## Finding the biaxial strain in the (0001) plane that gives CdSe (wurtzite) a chosen strain normal to the plane

The target is a strain normal to the plane of -1.161 % for CdSe (wurtzite), within 0.200 %. The setting to vary is the biaxial strain in the (0001) plane. Each run uses r2SCAN in VASP. Only the following settings can be computed: -2.4, -1.2, +1.2 and +2.4 %.

The search begins at -1.2 %. This gives 1.097 %.

The value so far is too high. We know that a crystal that is stretched in a plane usually gets thinner across it. The next setting is therefore +2.4 %. It gives -2.203 %.

From the last two runs, a straight line gives about +1.3 %. We take +1.2 %, the nearest setting. It returns -1.104 %.

This is close enough. The search is complete after three runs.

Each run described above appears once in the next table. The rows follow the order of the calculations.

```
strain (%)  normal strain (%)
-1.2                    1.097
2.4                    -2.203
1.2                    -1.104
```